The question is which of 9 crystals that contain silver reaches a mean nearest-neighbour distance of 1.919 Å, to within 0.030 Å. Each candidate is calculated separately with MACE-MPA-0, using MACE. For every candidate, the mean atomic mass is already known. It is listed in the table below.

```
candidate,mean atomic mass (u)
Ni3Ag2Sn2 (C2/m),89.9
CoNiAg (P3m1),75.2
Al2NiAgRu (I4mm),64.3
ZrZnAgC2 (I-4m2),57.7
AgBiO2 (C2/c),87.2
InCoAgAu (F-43m),119.6
AlGaAg2Te4 (I-4),102.9
Ag2SO4 (Fddd),44.5
Co4Ag5Sn3 (P3m1),94.3
```

To decide which candidate to try, we use what is known about crystals that contain silver. Earlier results show that those with a higher mean atomic mass mostly have a larger mean nearest-neighbour distance.

Starting with Co4Ag5Sn3, we obtain 2.658 Å. The result is above the target. The next choice is a crystal with a lower mean atomic mass: Ag2SO4, at 44.5 u. It gives 1.739 Å. Linear estimate: a mean atomic mass of about 54.3 u. Nearest candidate left: ZrZnAgC2, with 57.7 u. Result: 2.131 Å. The search stops after three runs without a result. According to the results so far and the guiding rule, the mean atomic mass of the wanted crystal should lie between 44.5 u and 57.7 u. No candidate left untried lies within this interval. The closest value came from Ag2SO4: 1.739 Å.